You want to know what pressure brings the density of Ag (P6_3/mmc) to 11.499 g/cm³, give or take 0.030 g/cm³. I find out with LDA in CP2K. The available runs cover 0, 2.5, 5 and 7.5 GPa, with nothing in between.

At 0 GPa, the first run comes out at 10.967 g/cm³.

The value so far is too low. Since pressure raises the density, I move to 2.5 GPa, which gives 11.165 g/cm³.

A straight line through the last two results points to about 6.7 GPa. I run 7.5 GPa, the closest setting available, and it gives 11.519 g/cm³.

That is within the tolerance, and the search stops here.